The task: find one of 12 crystals that contain aluminium whose band gap is 3.481 eV, within 0.200 eV. We calculate candidates one by one with HSE06 in VASP 6.6.1. Before these calculations we relax all structures with PBEsol.

For all candidates the mean atomic mass is known in advance. Here it is:

| candidate | structure | mean atomic mass (u) |
|---|---|---|
| AlGa5N6 | Cm | 38 |
| AlInBi2 | P3m1 | 140 |
| Al2GaAs2N | P3m1 | 48 |
| Al2Ga3InAs6 | P31m | 69 |
| AlGa2InAs4 | Pm | 73 |
| Al3In2P5 | R3m | 47 |
| Al2Ga3InSb6 | P31m | 92 |
| MgHfAl4N6 | Cm | 33 |
| AlTe | rock salt | 77 |
| La2ScAlO6 | P-6m2 | 45 |
| AlInP2 | P-4m2 | 51 |
| Al5In2As7 | I-4m2 | 64 |

Among crystals that contain aluminium, a higher mean atomic mass mostly goes with a smaller band gap, as earlier results show. This guides our next pick. The search begins with Al2Ga3InAs6, at a band gap of 1.281 eV. Too low. MgHfAl4N6 has a lower mean atomic mass, 33 u. Its result is 4.912 eV. The linear estimate gives a mean atomic mass of about 47 u. Of the crystals left, Al3In2P5 lies nearest, at 47 u. We get 1.800 eV. Fit a straight line to the last two results. The target sits at a mean atomic mass of about 39 u. AlGa5N6, with 38 u, is the best match left and yields 3.596 eV. This crystal fits the target of 3.481 eV. We end the search here.